Finding the strain along [001] under uniaxial stress that gives AlCu (C2/m) a chosen density

In this example we want to find the strain along [001] under uniaxial stress at which the density of AlCu (C2/m) comes to 5.655 g/cm³, within 0.007 g/cm³. We answer this with calculations using LDA in the unnamed code. Only -1.2, 0, +1.2 and +2.4 % are available as settings for the runs, and any answer must be chosen from among them.

Our first calculation, at 0 %, yields 5.703 g/cm³. With a value that is too high, we can use what physics tells us to pick the next setting. In this case stretching a crystal usually lowers its density, which points toward +1.2 %, and that setting gives 5.668 g/cm³. The last step went in the right direction but not far enough, so we continue further to +2.4 %. This gives 5.632 g/cm³. The target 5.655 g/cm³ lies between the results for +1.2 % and +2.4 %, which are neighbouring settings, yet neither result falls within the tolerance. The closer of the two is +1.2 %, with 5.668 g/cm³. A straight line between the two results would reach the target at about +1.6 %.